## Thickness of a film with (110) faces and the band gap of HfSiO4 (I4_1/amd): locating a target value

The task is to find the thickness of a film with (110) faces at which HfSiO4 (I4_1/amd) has a band gap of 4.0 eV. A deviation of 0.1 eV is allowed. Each run is a calculation with PBEsol, done in Quantum ESPRESSO. The allowed settings are 4.6, 7, 9.3 and 11.6 Å. We cannot run a calculation at any other setting.

The first setting is 7 Å. The value there is 4.3 eV.

This is too high. One run does not show which way to go. So a second run is made at 4.6 Å. It gives 4.0 eV.

The target of 4.0 eV is reached within the tolerance. The search ends after two runs.